Searching crystals that contain potassium for a chosen Young's modulus

We search among 12 crystals that contain potassium for one with a Young's modulus of 16.5 GPa. A difference of 1.0 GPa is allowed. Each candidate is calculated in turn with PET-OMAD-S in UPET.

Below is the volume per atom of each candidate, as found in earlier calculations.

| candidate | structure | volume per atom (Å³) |
|---|---|---|
| K3La2YTe6 | C2/m | 36.553 |
| K4ZnAs2 | R-3m | 35.506 |
| K4Mg4SbP3 | I4mm | 26.297 |
| K2Be2AsP | P-6m2 | 21.234 |
| KInTe2 | I4/mcm | 33.274 |
| KAg3Br4 | Pm-3m | 25.144 |
| CsKIBr | P4mm | 46.182 |
| K2O | rutile | 25.192 |
| KAgO | I4/mmm | 21.602 |
| K2Li2TeS | Imma | 25.326 |
| KLiSe | P4/nmm | 23.770 |
| K2PtBr4 | P4/mmm | 33.096 |

Earlier results hold a useful hint for crystals that contain potassium. Those with a larger volume per atom tend to have a lower Young's modulus. So the volume per atom guides the search.

Our first choice is KInTe2. The calculated Young's modulus is 26.8 GPa. This is too high. So we pick a crystal with a larger volume per atom: K4ZnAs2, with 35.506 Å³. It gives 16.7 GPa. With this crystal the search is complete.